### Finding the strain along [111] under uniaxial stress that gives Li2O (antifluorite) a target minimum direct gap

At what strain along [111] under uniaxial stress does the minimum direct gap of Li2O (antifluorite) come to 5.14 eV, within 0.01 eV? To find out, we ran PBEsol calculations in VASP at several settings. The calculations can only be carried out at 0, +1.5, +3 and +4.5 %, so the answer has to come from among these settings.

Starting from 0 %, the result is 5.33 eV. The first run used the setting at the very end of the range, and its result came out too high. That leaves only the settings on one side of it, so the next run used +1.5 %, which gave 5.24 eV. A straight line through the last two runs reaches the target at about +3.2 %. The nearest available setting is +3 %, and it gives 5.14 eV. The result is within the tolerance, which completes the search after three runs.